# Screening films with (11-20) faces by ionisation energy

This section searches 13 films with (11-20) faces for an ionisation energy of 4.963 eV within 0.060 eV. Each candidate is calculated in turn with PBE in the unnamed plane-wave code.

Previous calculations already determine the band gap for every candidate, which the table summarises.

| candidate | crystal structure | film | band gap (eV) |
|---|---|---|---|
| Pb4SeS3(11-20) | R-3m | 4.3 Å | 1.7 |
| Si3Ge(11-20) | P3m1 | 3.9 Å, H-capped | 2.9 |
| Y2ScAlO6(11-20) | P-6m2 | 3.5 Å | 3.5 |
| MgGeN2(11-20) | P3m1 | 8.1 Å | 0.8 |
| AlInSbAs(11-20) | P3m1 | 10.9 Å | 0.8 |
| Al2Ga3AsP4(11-20) | R3m | 3.9 Å | 2.0 |
| CdPbTeS(11-20) | R3m | 6.4 Å | 1.9 |
| Al2AsP(11-20) | R3m | 7.9 Å | 1.3 |
| BaCaGa4P4(11-20) | P-3m1 | 7.9 Å | 0.2 |
| AlInCu2O4(11-20) | P-3m1 | 4.7 Å | 0.4 |
| AlInAs2(11-20) | R3m | 4.2 Å | 1.8 |
| Zn2TeSe(11-20) | – | 8 Å, Te at the surface | 2.1 |
| KYS2(11-20) | R-3m | 6.1 Å | 1.8 |

Among films with (11-20) faces, a larger band gap mostly goes with a higher ionisation energy, according to earlier results. The search uses this to pick the next candidate. The search starts at Y2ScAlO6(11-20), whose ionisation energy is 5.908 eV. Since the result is too high, the next candidate has a smaller band gap. We choose Zn2TeSe(11-20) (2.1 eV) and obtain 5.561 eV. The value exceeds the target, so we move to Al2AsP(11-20), whose band gap of 1.3 eV is smaller. It gives 5.540 eV. We continue with AlInCu2O4(11-20), whose band gap is smaller at 0.4 eV, because the last result is too high. This yields 4.574 eV. Since the result is too low, the next candidate has a larger band gap. We choose MgGeN2(11-20) (0.8 eV) and obtain 4.927 eV. The value lies within the tolerance, so this is the crystal in question and no further candidates need checking.